The task is to find the biaxial strain in its plane at which the work function of ZrSnSe4 (single layer) reaches 5.847 eV, within 0.010 eV. We answer this with PBEsol calculations in GPAW. The relaxation of the structures was carried out with LDA, before the calculations reported here. In this workflow the setting can take the values -1.6, -0.8, 0, +0.8 and +1.6 % and nothing in between.

At 0 %, the first calculation gives 5.734 eV. That falls short of the target. To learn which way to move, we run a second calculation at +0.8 % and obtain 5.795 eV. Drawing a straight line through the last two results, we expect the target near +1.48 %. We run the closest available setting, +1.6 %, and get 5.849 eV. The result is within the tolerance, which ends the search.